### Screening films that contain titanium by surface energy

Which of 16 films that contain titanium comes to a surface energy of 0.8 J/m², within 0.1 J/m², is found by calculating the candidates one after another with r2SCAN+D3(BJ)-ATM in the unnamed plane-wave code. The starting point is the mean nearest-neighbour distance of each candidate, which earlier calculations have already supplied:

```
candidate,crystal structure,film,mean nearest-neighbour distance (Å)
LaTiO3(100),Pnma,5.6 Å,2.0050
HfTiN2(001),Pmmn,5.3 Å,2.1255
Ti3MoSi2C6(100),C2,14.5 Å,1.9071
TiWSi2Ge2(110),F222,8.2 Å,2.5073
SrTiO3(100),I4/mcm,8.3 Å,1.9949
TiAl2Ag(110),P4/mmm,10.2 Å,2.7648
TiGe2(100),Fddd,4.9 Å,2.4127
TiZnO3(10-11),R-3,16.7 Å,1.8751
TiIrO4(100),Cmmm,6.4 Å,1.8932
HfTiSi3Ge(100),C2,4.3 Å,2.4750
TiO2(101),I4_1/amd,10.5 Å,1.8610
Ti4O5(100),I4/m,13.3 Å,1.9966
Sr2ZrTiO6(100),I4/m,11.1 Å,2.0461
TiAl2(100),Cmmm,3.9 Å,2.7600
Ti2CN(11-20),R-3m,9.0 Å,2.0494
Li2TiF6(001),P4_2/mnm,9.1 Å,1.8778
```

The choice of candidates is guided by what earlier results show for films that contain titanium: a larger mean nearest-neighbour distance usually comes with a higher surface energy. First in line is HfTiN2(001), with a result of 2.7 J/m². The last result lies above the target, which calls for a smaller mean nearest-neighbour distance. The candidate TiO2(101), at 1.8610 Å, yields 0.8 J/m². This result is within the tolerance, and so this crystal is the answer to the search.